This search asks which of 12 crystals of space group P-6m2 reaches a maximum zone-centre phonon frequency without LO shift of 690.68 cm⁻¹, within 20.00 cm⁻¹. We use PET-OMAD-S in UPET 0.3.1 and calculate one candidate at a time.

The table below lists the volume per atom for each candidate, taken from earlier calculations.

| candidate | volume per atom (Å³) |
|---|---|
| AlGaAsN | 16.7 |
| BaTaSe2 | 26.2 |
| CuAgN | 13.2 |
| K10IN3 | 36.0 |
| Li6BiP | 17.4 |
| LaAlGe | 22.9 |
| NbRuCN | 11.8 |
| La2ZnPtGe2 | 22.5 |
| Mg4CuAs3 | 21.1 |
| Pd2BiAs | 19.6 |
| AlWN2 | 9.5 |
| AuBiS2 | 27.1 |

Earlier results for crystals of space group P-6m2 show that those with a larger volume per atom mostly have a lower maximum zone-centre phonon frequency without LO shift. We used this to guide our choice of candidates.

The first candidate is Pd2BiAs, and its maximum zone-centre phonon frequency without LO shift comes out as 191.38 cm⁻¹. The result is below the target. Following the rule of thumb, we turn to a smaller volume per atom and try AlWN2 (9.5 Å³), which gives 704.49 cm⁻¹. That matches the target of 690.68 cm⁻¹, and so this crystal is the one sought. The search took two runs in total.